The elastic constant C12 is to be 35.2 GPa, within 3.0 GPa, for one of 12 crystals that contain potassium. Candidates are calculated singly with MACE-MPA-0, using MACE. The following table lists the volume per atom for each candidate, taken from earlier calculations.

| candidate | volume per atom (Å³) |
|---|---|
| KSrNbSbO6 (F-43m) | 14.11 |
| KNa2CuO2 (I4mm) | 17.61 |
| K2Ca2SbAs (P4mm) | 35.54 |
| KPbBr3 (cubic perovskite) | 42.69 |
| K2TaSbO6 (P4/mmm) | 13.05 |
| KBaNbSnO6 (F-43m) | 13.98 |
| KNaO (half-Heusler) | 19.13 |
| KHf2AlO6 (Fm-3m) | 14.06 |
| Rb3K3Bi2 (P-6m2) | 49.76 |
| KLaHf2O6 (P4/mmm) | 14.02 |
| KTiPI (R3m) | 27.51 |
| KC (I4_1/acd) | 26.20 |

Earlier results for crystals that contain potassium show that those with a larger volume per atom mostly have a lower elastic constant C12. This guides the choice.

We begin with K2TaSbO6, which gives 62.0 GPa.

Above target, so the next candidate has a larger volume per atom. This is KC, at 26.20 Å³, giving 26.7 GPa.

A linear estimate from the last two results gives a volume per atom of roughly 23.03 Å³. The closest remaining candidate is KNaO, at 19.13 Å³, which gives 11.4 GPa.

The result for KNaO moved away from the target, against the rule of thumb, so the volume per atom is not all that counts. The search continues. Since the value falls short of the target, we choose a smaller volume per atom: KBaNbSnO6 (13.98 Å³), which gives 73.6 GPa.

The linear estimate for the volume per atom is about 17.16 Å³. The nearest candidate left is KNa2CuO2 (17.61 Å³), giving 16.3 GPa.

A straight line through the last two results puts the target at a volume per atom of about 16.41 Å³. Of those left, KSrNbSbO6 is nearest (14.11 Å³) and gives 34.6 GPa.

This is the crystal we were looking for, so the search ends here.